# Mean nearest-neighbour distance of InGaZnO4 (R3m) as a function of strain along [0001] under uniaxial stress

We look for the strain along [0001] under uniaxial stress at which InGaZnO4 (R3m) has a mean nearest-neighbour distance of 1.994 Å. A deviation of up to 0.001 Å is accepted. Each run is a PBEsol calculation with VASP 6.6.1. Only the settings -3, -1.5, 0, +1.5 and +3 % are available for runs.

The search begins at 0 %, with a result of 1.985 Å. The last result is too low. The relevant physics is that stretching a crystal usually moves its atoms apart. +3 % lies on the side this suggests. Its result is 1.998 Å. Drawing a straight line through the last two results gives about +2.1 %. The next run is at +1.5 %, the nearest option. The result is 1.992 Å. The target of 1.994 Å lies between the results for +1.5 % and +3 %. These two settings are neighbours. Neither result falls within the tolerance. The nearest is +1.5 %, at 1.992 Å. A linear estimate puts the matching setting at about +2.0 %.